This search goes through 9 crystals that contain oxygen until one reaches a shear modulus of 84.3 GPa within 3.0 GPa. Calculations use SevenNet-0 in SevenNet 0.13.0, one candidate at a time. Known values of volume per atom from earlier calculations are collected here for all candidates.

\begin{tabular}{lr}
\hline
candidate & volume per atom (Å³) \\
\hline
MgSiO3 (Imm2) & 8.775 \\
KNaGa2O4 (P1) & 11.846 \\
Sc3InO6 (R3) & 12.296 \\
W3MoO12 (P4/mmm) & 14.377 \\
ZnSnO3 (C2/m) & 12.746 \\
Ti2NbSnO8 (Imm2) & 11.620 \\
MgZnSi4O10 (Amm2) & 9.790 \\
Rb2CuAuO4 (Amm2) & 21.438 \\
Na2TaNbO6 (Amm2) & 17.233 \\
\hline
\end{tabular}

In earlier results for crystals that contain oxygen, the shear modulus is mostly lower where the volume per atom is larger. The search relies on this within these crystals. The search begins with Sc3InO6, whose shear modulus is 66.8 GPa. Too low. The next candidate, MgZnSi4O10, has a smaller volume per atom of 9.790 Å³ and gives 76.5 GPa. That is too low, so a crystal with a smaller volume per atom comes next: MgSiO3, with a volume per atom of 8.775 Å³. It gives 84.0 GPa. This is the crystal the search was looking for.